## Finding the strain along [001] under uniaxial stress that sets the volume per atom of Mo4TeSe7 (Cm)

This search looks for the strain along [001] under uniaxial stress at which Mo4TeSe7 (Cm) has a volume per atom of 20.28 Å³, within 0.02 Å³. Each run uses PET-OMat-S+D3(BJ) in UPET 0.3.1. Runs are available only at -1, 0, +1 and +2 %.

The first setting is 0 %. It gives 20.38 Å³. The last result was too high. The next setting was chosen on the side indicated by a known effect. That effect is that stretching a crystal usually gives it more volume. With -1 %, the value is 20.28 Å³. This value lies close enough to the target of 20.28 Å³. The search is complete.